At which pressure does the lattice parameter a of LaFeBi2O6 (R3) reach 5.910 Å, within 0.007 Å? Calculations with PET-OMat-S in UPET answer the question. Calculations are available only at 0, 5, 10, 15 and 20 GPa.

At 0 GPa, the first calculation gives 5.962 Å. So far the value is too high. It is known that pressure usually shortens the lattice parameters, and this points to 10 GPa as the next setting. The calculation there gives 5.886 Å. On a straight line through the last two runs, the target falls at roughly 6.8 GPa. The next run is therefore at 5 GPa, which gives 5.914 Å. The target is reached within the tolerance, and the search finishes here.